The question is which of 10 crystals of space group P-3m1 has a formation energy of -2.10 eV/atom, within 0.09 eV/atom. The formation energy is calculated with PBE in the unnamed code, one candidate after the other. Known mean atomic mass of each candidate:

| candidate | mean atomic mass (u) |
|---|---|
| LaYAl2O6 | 37.78 |
| ZrCrN2 | 42.81 |
| SnPb2Te2Se | 144.55 |
| Ag3HBr2 | 80.74 |
| PtSb2 | 146.20 |
| Ba3ZrSn2O9 | 58.98 |
| BaCaSi4 | 48.29 |
| ScAlCu2O4 | 32.88 |
| Zr2NbC3 | 51.90 |
| Ga3Fe3Co4Ni2 | 60.82 |

In earlier results for crystals of space group P-3m1, the mean atomic mass and the formation energy mostly rise together. A higher mean atomic mass points to a higher formation energy. This guides the search. The search begins with Ga3Fe3Co4Ni2, which gives -0.21 eV/atom. The result is above the target. Next is ScAlCu2O4, whose mean atomic mass is lower, at 32.88 u. It gives -2.14 eV/atom. This is the crystal the search looked for.